At which pressure does the lattice parameter a of BaGeO3 (cubic perovskite) reach 3.9770 Å, within 0.0030 Å? Calculations with MACE-MPA-0 in MACE are used to answer this. Calculations are available at 0, 2, 4 and 8 GPa and at no other settings.

The first run, at 4 GPa, gives 3.9448 Å.

It is known that pressure usually shortens the lattice parameters. Given a value that is too low, the search turns to 0 GPa, where the result is 3.9780 Å.

With this result inside the tolerance, the search stops here, having taken two runs.

By interpolation between the runs, a value of exactly 3.9770 Å lies at about 0.12 GPa.